Which pressure gives ZrSnSe2S2 (P-4) the density we want

The question is at which pressure the density of ZrSnSe2S2 (P-4) reaches 4.711 g/cm³, within 0.030 g/cm³. I answer it with rSCAN calculations in VASP. I can run the calculations at 0, 1.5, 3, 4.5 and 6 GPa and at no other settings.

I start at 3 GPa and get 4.451 g/cm³. The value so far is too low. Since pressure raises the density, I move to 4.5 GPa, which gives 4.637 g/cm³. Since the last step goes the right way without getting there, I try 6 GPa, further on, and get 4.796 g/cm³. Although 4.711 g/cm³ falls between the results for the neighbouring settings 4.5 GPa and 6 GPa, neither of them comes within the tolerance, so the search ends without a match. Of the two, 4.5 GPa comes closest with 4.637 g/cm³, and interpolating linearly between them puts the target near 5.2 GPa.

For reference, this table collects every run from the text above, in the order in which I ran them.

| pressure (GPa) | density (g/cm³) |
|---|---|
| 3 | 4.451 |
| 4.5 | 4.637 |
| 6 | 4.796 |